Screening crystals of space group P4/nmm for a wanted value of the mean nearest-neighbour distance

The task is to find, among 15 crystals of space group P4/nmm, one with a mean nearest-neighbour distance of 1.8742 Å ± 0.0300 Å. Candidates are calculated one after another with SevenNet-l3i5 in SevenNet. The mean atomic mass of each candidate is already known and is listed below.

| candidate | mean atomic mass (u) |
|---|---|
| ZrNiP2 | 53 |
| LiCoAs | 47 |
| PbClF | 87 |
| YZnAsO | 61 |
| MgZnCd4N4 | 60 |
| In2PF | 70 |
| AgRh | 105 |
| CaZn2Ga2 | 62 |
| PbIBr | 138 |
| SrZn2Ga2 | 72 |
| Sn2SeS | 87 |
| NaAgPdH4 | 34 |
| BaZn2Ga2 | 82 |
| LaCuSO | 63 |
| LuS2 | 80 |

Among crystals of space group P4/nmm, a higher mean atomic mass has mostly gone together with a larger mean nearest-neighbour distance in earlier results. The search uses this as a guide. Starting with LuS2, the calculated mean nearest-neighbour distance is 2.7481 Å. Because the last result exceeds the target, NaAgPdH4 is taken next for its lower mean atomic mass of 34 u. Its result is 1.8838 Å. The result matches the target of 1.8742 Å within the tolerance, and this crystal is the one sought. The search ends after two runs.